We want the share of Se replaced by S that brings the volume per atom of MnIn2AgSe4 (I-42m) to 25.24 Å³, to within 0.20 Å³. Calculations with PBEsol in GPAW 26.7.0 are used to find it. Calculations are available only at the following settings: 0, 25, 50, 75 and 100 %.

We start at 25 % and obtain 26.12 Å³.
This is above the target, and one run does not show which way to go, so a second run is made at 75 %. It gives 24.31 Å³.
Fitting a straight line to the last two runs places the target at about 49 %. We take 50 %, the nearest available setting, which yields 25.20 Å³.
This meets the target within the tolerance, and the search is complete after three runs.